Searching crystals that contain arsenic for a wanted minimum direct gap

Among 10 crystals that contain arsenic, the one with a minimum direct gap of 0.888 eV is to be found, to within 0.060 eV. The candidates are calculated one at a time in GPAW with PBEsol. The crystal structures used here had been relaxed beforehand with a different method, r2SCAN.

The table below gives the known mean atomic mass of all candidates.

```
candidate   structure  mean atomic mass (u)
TaNb2AsO10         Pm                 42.98
B3SbAs2          Imm2                 50.67
AlInAs2           R3m                 72.91
Na3AsS4         I-42m                 34.02
Ga4As3P          Amm2                 66.83
BaAsH             R3m                 71.09
Al2AsP           P3m1                 39.96
Al3InAs4           Pm                 61.93
Ga3AlAs4        P-43m                 66.98
GaBSbAs           R3m                 69.30
```

The choice of candidates can be guided by earlier results for crystals that contain arsenic. In those, the minimum direct gap was mostly smaller when the mean atomic mass was higher.

1. A value of 2.155 eV is obtained for Al2AsP, the first candidate.
2. This result is too high, so a crystal with a higher mean atomic mass is chosen next: GaBSbAs, whose mean atomic mass is 69.30 u. It gives 0.856 eV.

This result lies within the tolerance, and the search among the crystals is stopped here after two runs.